The question here is at which biaxial strain in the (0001) plane the band gap of Sc2Ge2Te5 (P-3m1) reaches 0.718 eV, within 0.010 eV. Calculations with rev-vdW-DF2 in CP2K are used to answer it. Calculations are available only at the following settings: -1.6, -0.8, 0, +0.8 and +1.6 %.

The first run, at 0 %, gives 0.658 eV.

Since the result is too low and one point says nothing about the trend, we add a run at +0.8 %. It gives 0.713 eV.

The result lies within the tolerance of the target value, so no further runs are needed.